The maximum zone-centre phonon frequency without LO shift of crystals that contain aluminium: a screening study

Calculations with PBEsol in the unnamed plane-wave code are made one candidate at a time to find which of 10 crystals that contain aluminium has a maximum zone-centre phonon frequency without LO shift of 450.2 cm⁻¹, within 10.0 cm⁻¹. The candidates and their known mean atomic mass are as follows.

| candidate | structure | mean atomic mass (u) |
|---|---|---|
| Al2CoIr | P4/mmm | 76.28 |
| Al4Pt | Ccce | 60.60 |
| Ti2AlIr | P4/mmm | 78.73 |
| Al4Ni3Rh | P4/mmm | 48.36 |
| Ti4AlSiN2 | P-6m2 | 34.32 |
| AlInSbN | P3m1 | 69.39 |
| Al2GaInN4 | I-4 | 36.82 |
| Al2GaInP4 | R3m | 45.30 |
| Al2GaB3N6 | P3m1 | 20.01 |
| MnAl2Si | P6_3/mmc | 34.25 |

Among crystals that contain aluminium, those with a higher mean atomic mass have mostly had a lower maximum zone-centre phonon frequency without LO shift in earlier results, and the search uses this as a guide.

1. The calculation for Ti2AlIr, chosen first, gives a maximum zone-centre phonon frequency without LO shift of 322.9 cm⁻¹.
2. Since the value falls short of the target, a crystal with a lower mean atomic mass is chosen next. This is Al2CoIr, at 76.28 u, which gives 450.3 cm⁻¹.

The result agrees with the target of 450.2 cm⁻¹ within the tolerance. The search ends with this crystal.